Among 13 crystals of space group P3m1, we seek one with a volume per atom of 31.66 Å³ to within 0.40 Å³, calculating the volume per atom with optB88-vdW in CP2K for one candidate at a time. For each candidate, the mean atomic mass is available in advance and is shown below.

| candidate | mean atomic mass (u) |
|---|---|
| PdTeSe | 104 |
| ReWTe2Se2 | 131 |
| LaYCF | 65 |
| SiPb7C8 | 98 |
| Sn3Se5S | 87 |
| GeSnSeS3 | 61 |
| SiSn7C8 | 60 |
| SiSeS | 46 |
| BaTiS3 | 56 |
| NbSnSe3S | 80 |
| SiGe7C8 | 40 |
| Zn3HgTe4 | 113 |
| NbMoTeSe3 | 92 |

Earlier results for crystals of space group P3m1 indicate that those with a higher mean atomic mass mostly also have a larger volume per atom, and this trend guides the choice of candidates.

The first candidate, SiSeS, gives a volume per atom of 20.36 Å³.

With the value too low, a higher mean atomic mass is sought, and Zn3HgTe4 (113 u) is selected. It returns 31.84 Å³.

This crystal therefore meets the criterion of 31.66 Å³, and the search concludes after two runs.